**Choosing thickness of a film with (10-10) faces to set the maximum atomic spin moment of NiPt (R-3m)**

Question: what thickness of a film with (10-10) faces gives NiPt (R-3m) a maximum atomic spin moment of 0.917 μB, within 0.006 μB? The runs below use PBE as implemented in VASP. I can run calculations only at the following settings: 3.9, 4.7, 5.5 and 6.3 Å.

Starting at 3.9 Å, I get 1.001 μB. My first run used the setting at one end of the range, and its result came out too high. That leaves only settings on one side, so I ran 4.7 Å next, which gives 0.934 μB. That moved toward the target without reaching it. The next run is further on, at 6.3 Å, and gives 0.871 μB. With the target between the values at 4.7 Å and 6.3 Å, I choose 5.5 Å next. The result is 0.914 μB. This result lies within the tolerance of the target, and I stop after four runs.